Calculations with rev-vdW-DF2 in VASP seek the biaxial strain in the (0001) plane at which the strain normal to the plane of GaGe2SbTe5 (P3m1) equals 0.98 %, within 0.20 %. Runs can be made at -1.6, -0.8, +0.8 and +1.6 % only.

The first run is made at +0.8 %. The result is -0.92 %.

So far the value was too low. The search moved to -1.6 % because a crystal that is stretched in a plane usually gets thinner across it. This run gave 1.74 %.

By a linear estimate, the target lies at about -0.91 %. The run is made at -0.8 %, the nearest possible setting. It yields 0.90 %.

This is close enough to the target. The search took three runs in all.